The target is a volume per atom of 12.46 Å³ for ZrTi2Pb3O9 (Cmmm), to within 0.03 Å³. Runs with r2SCAN in the unnamed code at different values of the pressure are used to locate it. The calculations are restricted to the following settings: 0, 2.5, 5 and 7.5 GPa.

The initial setting is 0 GPa, and it gives 12.98 Å³. With the value too high, the choice of the next setting follows from the fact that pressure lowers the volume per atom. Accordingly, 5 GPa is tried next, and it yields 12.63 Å³. From a straight line through the latest two values, the target falls at roughly 7.4 GPa. Running the nearest setting, 7.5 GPa, gives 12.47 Å³. The search is therefore complete after three runs.

The table below lists all runs described above, in the order in which they were made.

| pressure (GPa) | volume per atom (Å³) |
|---|---|
| 0 | 12.98 |
| 5 | 12.63 |
| 7.5 | 12.47 |